## Selecting among crystals that contain sulfur by band gap

The task is to find a crystal with a band gap of 2.30 eV, within 0.08 eV, among 8 crystals that contain sulfur. Each candidate is calculated separately with mBEEF in VASP 6.6.1. Before these calculations, the structures were relaxed with HSE06+D3. The table below lists the mean atomic masses of the candidates, which are already known.

| candidate | structure | mean atomic mass (u) |
|---|---|---|
| ZrS2 | CdI2 type | 52 |
| GaS | R-3m | 51 |
| H5C9SClO | P-1 | 12 |
| H2C9S2N2Cl2 | P-1 | 16 |
| CS2 | P4_2/mnm | 25 |
| V2Pd3S8 | P-3m1 | 52 |
| CS2 | Pnma | 25 |
| Mo4Se7S | R3m | 81 |

Among crystals that contain sulfur, a higher mean atomic mass has in earlier results mostly gone together with a smaller band gap. The search draws on this tendency.

For CS2 (Pnma), the first candidate, the calculation yields 3.60 eV. Too high a result points to a crystal with a higher mean atomic mass. The choice is V2Pd3S8, with 52 u. It yields 1.45 eV. Too low a result points to a crystal with a lower mean atomic mass. The choice is GaS, with 51 u. It yields 2.28 eV. With this result the target is met within the tolerance. This crystal is the answer, and the search took three runs.